The task is to find the strain along [0001] under uniaxial stress that brings the band gap of BaSrCaMgSi2O8 (P3m1) to 7.21 eV within 0.02 eV. I use PBE0@PBE in GPAW for each run. I did not relax the structures again, as this had been done beforehand with PBE. Only the following settings can be computed: -3, -1.5, 0, +1.5 and +3 %.

I start at +1.5 %, which gives 7.12 eV. Too low. I need a second run to see which way to move, and at -1.5 % I obtain 7.29 eV. The straight line through the last two runs crosses the target at about -0.1 %. I therefore calculate at 0 %, the nearest setting, which yields 7.21 eV. With this I have met the target of 7.21 eV after three runs.